# Mean nearest-neighbour distance of TiAlNiRu (P4mm) as a function of thickness of a film with (110) faces

Calculations with PBEsol in Quantum ESPRESSO are used to locate the thickness of a film with (110) faces at which the mean nearest-neighbour distance of TiAlNiRu (P4mm) equals 2.4914 Å to within 0.0004 Å. Runs are available only at 4.3, 6.4, 8.6 and 10.7 Å.

We begin at 4.3 Å and obtain 2.4390 Å. The starting run, at the edge of the range, returned a value below the target. This leaves settings on a single side. The run with 8.6 Å follows and yields 2.4924 Å. The target falls between 4.3 Å and 8.6 Å. A run at 6.4 Å gives 2.4913 Å. This is within the tolerance, and the search ends.